The task was to find which of 9 crystals of three elements had a band gap of 5.02 eV, within 0.20 eV. The band gap was calculated with HSE06 in VASP for one candidate at a time. The crystal structures had been relaxed beforehand with PBEsol.

The table below gives the mean atomic mass of every candidate, which was known beforehand.

| candidate | structure | mean atomic mass (u) |
|---|---|---|
| Li2CuBr3 | P-3m1 | 52.86 |
| HfAlPd2 | P6_3/mmc | 104.58 |
| Rb3LiGe4 | Pnma | 69.23 |
| TiSnO4 | Cmmm | 38.43 |
| Ti3GeO8 | P312 | 28.69 |
| SnPb4Te5 | R-3m | 158.55 |
| CdPbS2 | Pmn2_1 | 95.93 |
| SrClF | P6_3/mmc | 47.36 |
| HfSiO4 | Cmmm | 45.10 |

Among crystals of three elements, earlier results indicated that the band gap was mostly smaller where the mean atomic mass was higher. The search was guided by this.

The calculation for the first candidate, CdPbS2, gave 1.79 eV. With the result too low, we chose TiSnO4, whose mean atomic mass of 38.43 u was lower. Its calculation gave 3.33 eV. The value fell short of the target, so the search turned to a crystal with a lower mean atomic mass, Ti3GeO8 at 28.69 u. The result was 5.13 eV. With this result close enough to 5.02 eV, the search among the crystals was complete.